Search among films that contain oxygen for a target electron affinity

Which of 9 films that contain oxygen has an electron affinity of 4.379 eV, within 0.090 eV? The electron affinity is calculated with PBEsol0 in the unnamed plane-wave code, one candidate at a time. Relaxation of the structures had been done with PBE in advance.

For the candidates, earlier calculations provide the band gap listed here.

```
candidate	crystal structure	film	band gap (eV)
ZrSO(100)	P4/nmm	19.9 Å	2.6
La2O3(0001)	P-3m1	18.6 Å	6.1
Mg2ZnO3(001)	Immm	9.1 Å	3.5
Ba2ZnMoO6(110)	Fm-3m	11.6 Å	3.9
In2MoO6(001)	P4_2/mnm	19.3 Å	3.1
Rh2O3(0001)	R-3c	18.7 Å	2.6
Sn3PbO8(010)	Cmmm	10.4 Å	1.8
ScAl2InO6(001)	P2_1/c	10.3 Å	4.0
HfTiO4(001)	P2/c	10.2 Å	5.2
```

Among films that contain oxygen, a larger band gap has mostly gone with a smaller electron affinity in earlier results. The search uses this as a guide.

The search begins with Ba2ZnMoO6(110), which gives 2.911 eV. Since the result is too low, ZrSO(100) is chosen for its smaller band gap (2.6 eV). It gives 4.342 eV. That value lies within the tolerance, and the search among crystals ends here after two runs.